This memo describes a search among 12 films that contain sodium for one with an ionisation energy of 6.243 eV, within 0.200 eV. Candidates are calculated one by one with HSE06@PBE in GPAW 26.7.0. The crystal structures used here had previously been relaxed with PBE.

The table below lists the band gap of each candidate, as known from earlier calculations.

```
candidate	crystal structure	film	band gap (eV)
Na3Li3Sb2(11-20)	P3m1	7.6 Å	1.234
Na3Sb(10-10)	P6_3/mmc	4.6 Å	0.851
Na2ZnGeO4(010)	C2/m	7.6 Å	2.979
Na3Ag2F5(010)	Immm	4.9 Å	3.572
K2NaAlAs2(010)	Ibam	15.1 Å	1.300
NaS2(110)	I-42d	10.3 Å	2.919
NaInO2(10-10)	R-3m	5.7 Å	2.090
NaAgCl2(110)	–	8 Å, Ag at the surface	3.728
NaBr(001)	rock salt	15.1 Å	5.259
Na2SO4(001)	Fddd	6.2 Å	6.326
Na3HF2(001)	C2/m	6.3 Å	4.939
Na4H3F(110)	P4/mmm	4.8 Å	4.135
```

Within films that contain sodium, earlier results show a higher ionisation energy for most of those with a larger band gap. This serves as a guide in choosing among the candidates.

For Na3Li3Sb2(11-20), the first candidate, the calculated ionisation energy is 3.733 eV. With the result too low, a candidate with a larger band gap is selected, namely NaAgCl2(110) at 3.728 eV. It yields 7.762 eV. A straight line through the last two results puts the target at a band gap of about 2.788 eV. Of the remaining candidates, NaS2(110) comes nearest (2.919 eV), and it gives 6.135 eV. This crystal matches the target of 6.243 eV within the tolerance. The search ends after three runs.